Identifying which of the crystals that contain phosphorus meets a set minimum direct gap

This search looked for a crystal among 12 crystals that contain phosphorus whose minimum direct gap was 1.776 eV to within 0.050 eV. Each candidate was calculated separately with PBEsol in VASP.

Values of mean nearest-neighbour distance for each candidate, taken from earlier calculations, were as follows.

| candidate | mean nearest-neighbour distance (Å) |
|---|---|
| Sc2AlAs2P (P-6m2) | 2.516 |
| Al2GaP3 (P3m1) | 2.363 |
| TaV2PO10 (P4) | 1.687 |
| VPO5 (P4/nmm) | 1.555 |
| Ga2InP3 (P6_3mc) | 2.385 |
| Sc2In2P3F3 (C2) | 2.258 |
| MgCd2P2 (P-3m1) | 2.640 |
| B4Sb2AsP (P3m1) | 2.097 |
| SiGeP2O (P2_1) | 1.927 |
| Al3In5AsP7 (Cm) | 2.453 |
| BaZn2P2 (P-3m1) | 2.597 |
| Al5SbAs2P2 (R3m) | 2.432 |

Among crystals that contain phosphorus, a larger mean nearest-neighbour distance had mostly gone with a smaller minimum direct gap in earlier results, and the choice was guided by this. The first calculation, for Sc2In2P3F3, gave 0.446 eV. The result was below the target, so the next candidate had a smaller mean nearest-neighbour distance. This was VPO5 (1.555 Å), which gave 1.745 eV. The tolerance was met with this crystal, and the search ended.